We search 8 crystals that contain calcium for one with a band gap of 3.62 eV, allowing 0.10 eV either way. Each candidate is calculated on its own, with PBEsol+D3(BJ) in GPAW 26.7.0. The crystal structures themselves come from an earlier relaxation with PBE+D3(BJ), a separate method.

For every candidate, the mean atomic mass is known in advance:

| candidate | mean atomic mass (u) |
|---|---|
| CaHgCl4 (P-4m2) | 64 |
| CaB2I8 (P-3m1) | 98 |
| CaBiS2F (P4/nmm) | 66 |
| CaHBr (P4/nmm) | 40 |
| CaCdCl4 (C2/m) | 49 |
| CaMgCd2Cl8 (P2/m) | 48 |
| CaMg2Cl6 (C2/m) | 33 |
| Ca2CdSnCl8 (P4mm) | 50 |

Earlier results for crystals that contain calcium show that those with a higher mean atomic mass mostly have a smaller band gap. We use this to guide our choice.

The first candidate is CaHBr, which gives 3.80 eV. That is too high, so next we try a crystal with a higher mean atomic mass: CaMgCd2Cl8, whose mean atomic mass is 48 u. It gives 3.67 eV. So this is the crystal we were looking for, and the search stops here after two runs.